# Finding the thickness of a film with (010) faces that gives Mg2TeS (Cm) a chosen band gap

This section looks for the thickness of a film with (010) faces at which the band gap of Mg2TeS (Cm) comes to 3.121 eV (to within 0.050 eV). The calculations use PW91 in GPAW 26.7.0. The calculations use structures that had previously been relaxed with PBE. Only the settings 4.3, 6.5, 8.7 and 10.8 Å are available for calculation.

A first calculation at 8.7 Å yields 2.353 eV.

The result falls short of the target, but it does not tell us which way to go. A second run at 10.8 Å gives 2.253 eV.

Going in that direction made matters worse. A run at 6.5 Å, on the other side, gives 2.427 eV.

The last step helped but did not reach the target. The next run, further along at 4.3 Å, gives 3.155 eV.

This is within the tolerance of the target, and the search is complete.